Calculations with r2SCAN in the unnamed plane-wave code were used to determine at which share of Mg replaced by Ni the mean nearest-neighbour distance of MgTe (NiAs type) comes to 2.678 Å, within 0.010 Å. Runs are available at 0, 66.7, 83.3 and 100 % and at no other settings, which means the setting in question can only be one of these.

At 0 %, the first value obtained is 2.975 Å. With the first run placed at an extreme setting and its result too high, the remaining choices all lay on one side of it. The search therefore continued with 66.7 %, and the result there was 2.729 Å. From a straight line through the last two runs, the target should be reached at about 81 %. The next run is therefore made at 83.3 %, the nearest setting available, and gives 2.676 Å. This lies within the tolerance, so the search ends here after three runs.